The question is which of 12 films with (110) faces has a work function of 2.277 eV, within 0.100 eV. To answer it, the work function is calculated with r2SCAN+D3(BJ) in the unnamed code, one candidate after the other.

For each candidate, the mean nearest-neighbour distance is already available from earlier calculations.

```
candidate        crystal structure    film  mean nearest-neighbour distance (Å)
Ti4Al5Ag(110)               P4/mmm   6.0 Å                               2.7619
TiMoN(110)                  I4_1md   7.4 Å                               1.9808
LaSe(110)                rock salt   8.5 Å                               2.9861
AuO(110)                    P2_1/c  10.9 Å                               2.0085
AgSe(110)              zinc blende   6.3 Å                               2.5231
Zr4AgAu(110)                P4/mmm   4.6 Å                               2.8375
LiAg(110)                CsCl type   8.9 Å                               2.6863
Zr3Si(110)                  P4_2/n   7.7 Å                               2.7544
Hf2AlPt2Sb(110)              I-42d   8.8 Å                               2.5985
IrO2(110)                   rutile  12.6 Å                               1.9477
TiAlCu2(110)               Heusler   6.3 Å                               2.5544
TaC(110)                 rock salt   4.7 Å                               2.1717
```

Earlier results for films with (110) faces show that those with a larger mean nearest-neighbour distance mostly have a smaller work function. This guides the choice of candidates.

We start with Zr4AgAu(110), which gives 4.002 eV.

The result lies above the target. The next candidate therefore has a larger mean nearest-neighbour distance: LaSe(110), at 2.9861 Å, which gives 2.308 eV.

That matches the target of 2.277 eV, so this is the crystal that was sought.